**Adjustment of the share of W replaced by Mo for a chosen lattice parameter a of WTeS (single layer)**

Calculations with LAMMPS at the Stillinger-Weber level were used to find the share of W replaced by Mo for which the lattice parameter a of WTeS (single layer) lies within 0.0010 Å of 3.3510 Å. Only a fixed set of settings could be run, namely 0, 25, 50, 75 and 100 %.

I began at 100 %, which gave 3.3696 Å. Since the first result, taken at the outermost setting, was too high, only one direction was left to explore. The next run used 75 % and returned 3.3642 Å. From a straight line through the previous two runs, I estimated about 14 %. The nearest setting available was 25 %, where the value came out as 3.3534 Å. The last step went the right way but not far enough, so I continued to 0 %, which gave 3.3478 Å. This search found no suitable setting. For the neighbouring settings 0 % and 25 %, the results lie on either side of 3.3510 Å, each outside the tolerance. I take 25 %, at 3.3534 Å, as the closest, and linear interpolation suggests about 14 %.